We look for the share of Au replaced by Na that gives Au (bcc) a lattice parameter a of 4.15 Å, within 0.04 Å, using PBE calculations in SIESTA 5.4.2. The available runs cover 0, 25, 50, 75 and 100 % and nothing in between.

At 75 %, the first calculation yields 3.64 Å.

That is too low, and a single run does not show which way to go, so a second run follows at 50 %. It gives 3.48 Å.

The value moved away from the target. We turn around and try 100 %, which gives 4.17 Å.

This result falls inside the tolerance, and the search stops here.

The following table collects each run described so far, from first to last.

```
share replaced (%)  a (Å)
75                   3.64
50                   3.48
100                  4.17
```